For Ni2AsP (Amm2), the biaxial strain in the (001) plane is varied until the volume per atom is within 0.01 Å³ of 13.00 Å³. All runs use PBEsol in VASP 6.6.1. No runs are provided outside the set -1.5, -1, -0.5 and 0 %.

Run 1: 0 %, result 13.02 Å³.

The current value is too high. Since stretching a crystal usually gives it more volume, the next setting is -1 %, which gives 12.90 Å³.

Since the target is bracketed by -1 % and 0 %, -0.5 % is tried next. It gives 12.96 Å³.

Between -0.5 % and 0 %, which are neighbours in the set of settings, the result crosses 13.00 Å³ without coming within the tolerance. Closest: 0 %, 13.02 Å³. Estimated position of 13.00 Å³ by linear interpolation: about -0.17 %.